The question addressed was which of 11 crystals of space group Cmmm attains a maximum zone-centre phonon frequency without LO shift of 816.11 cm⁻¹, within 20.00 cm⁻¹. The maximum zone-centre phonon frequency without LO shift was calculated successively for single candidates, using PBEsol with VASP.

The table below gives the volume per atom of each candidate, as obtained in earlier calculations.

```
candidate  volume per atom (Å³)
MgMnF4                    11.96
Ir3RuO8                   10.53
TiSn3O8                   11.76
TiNbGe2                   16.04
Zr3SiO8                   11.42
NbW                       16.42
NbAsO4                    11.87
TiAl3                     15.91
BiSbO4                    14.30
TiGe3O8                    9.69
TiSi3O8                    8.48
```

Since, for crystals of space group Cmmm, a larger volume per atom has mostly been accompanied by a lower maximum zone-centre phonon frequency without LO shift in earlier results, candidates are chosen with this in view.

1. The calculations began with TiSi3O8, whose maximum zone-centre phonon frequency without LO shift came out as 896.74 cm⁻¹.
2. The value exceeds the target. Accordingly, TiGe3O8, whose volume per atom is larger at 9.69 Å³, was calculated next and yielded 810.35 cm⁻¹.

The target of 816.11 cm⁻¹ is thus met within the tolerance, and the search is concluded after two runs.